The question is at which pressure the lattice parameter a of WO3 (Pbcn) reaches 7.1597 Å, within 0.0200 Å. I answered it with r2SCAN calculations in the unnamed code. For this one, runs can be done at 0, 4, 8 and 12 GPa and nowhere in between.

The first run, at 0 GPa, gives 7.4786 Å. At this point the result is too high. The physics helps here: pressure usually shortens the lattice parameters. So 4 GPa is the sensible next step, and it returns 7.2475 Å. Moving on in the same direction, to 12 GPa, gives 7.0696 Å. Fitting a straight line to the last two runs suggests 7.9 GPa. The closest setting on offer is 8 GPa, and the result is 7.1499 Å. The result is within the tolerance around the target, which ends the search after four runs.

Below is a summary of every calculation mentioned above, listed in the order it was done.

| pressure (GPa) | a (Å) |
|---|---|
| 0 | 7.4786 |
| 4 | 7.2475 |
| 12 | 7.0696 |
| 8 | 7.1499 |